# Maximum zone-centre phonon frequency without LO shift among crystals of space group R3m

Among 12 crystals of space group R3m, find one with a maximum zone-centre phonon frequency without LO shift of 390 cm⁻¹ to within 10 cm⁻¹. Each candidate needs its own PET-MAD-S 1.6 calculation in UPET. Below is the bulk modulus for each candidate. These values come from earlier calculations.

| candidate | bulk modulus (GPa) |
|---|---|
| Al4AsP3 | 76.61 |
| Be2Cd2Te3Se | 47.43 |
| Si3Ge4Sn3 | 60.38 |
| TiNb4C2N3 | 246.56 |
| BaSrBrN | 43.05 |
| Mg2Cd2Te3Se | 38.48 |
| TiTaNb2N4 | 247.47 |
| ZnSnSbAs | 47.09 |
| Al7As5P2 | 70.74 |
| VInC2 | 144.56 |
| TiWC | 230.26 |
| Mg5Se2S3 | 53.02 |

Among crystals of space group R3m, a higher bulk modulus mostly goes with a higher maximum zone-centre phonon frequency without LO shift. We use this to choose the next candidate. Al4AsP3 comes first. Its maximum zone-centre phonon frequency without LO shift is 466 cm⁻¹. That is too high. So we pick a crystal with a lower bulk modulus: Mg2Cd2Te3Se, whose bulk modulus is 38.48 GPa. It gives 307 cm⁻¹. A straight line through the last two results puts the target at a bulk modulus of about 58.38 GPa. Of the candidates left, Si3Ge4Sn3 comes nearest, at 60.38 GPa, and it gave 419 cm⁻¹. Drawing a straight line through the last two results suggests a bulk modulus of about 54.71 GPa. Next is Mg5Se2S3, which comes nearest with 53.02 GPa. It returns 396 cm⁻¹. That is the crystal we wanted. It took four runs.